Which of 10 crystals that contain phosphorus has an effective hole mass of 0.07 mₑ, within 0.01 mₑ? The effective hole mass is calculated with PBE+D3(BJ) in SIESTA, one candidate at a time. Geometries: relaxed earlier with PBE.

Values of band gap for the candidates are known from earlier calculations and are given in the following table.

| candidate | band gap (eV) |
|---|---|
| Al3In3AsP5 (P1) | 1.500 |
| AlGa2B2P5 (R3m) | 0.743 |
| GaBP2 (I2_12_12_1) | 0.911 |
| AlGa2As2P (P3m1) | 0.884 |
| Al4InAs2P3 (R3m) | 1.353 |
| Ga7As6P (R3m) | 0.415 |
| AlIn5AsP5 (P1) | 0.821 |
| Al3Ga3AsP5 (P1) | 1.535 |
| Al2Ga3As4P (R3m) | 0.833 |
| Al5InAsP5 (R3) | 1.878 |

Among crystals that contain phosphorus, earlier results indicate that a larger band gap mostly goes with a larger effective hole mass. The choice of candidates was guided by this.

Starting with Al2Ga3As4P, an effective hole mass of 0.15 mₑ is obtained.

To bring the value down, Ga7As6P is calculated (band gap 0.415 eV, smaller): 0.07 mₑ.

This crystal is the one sought, and the search ends here.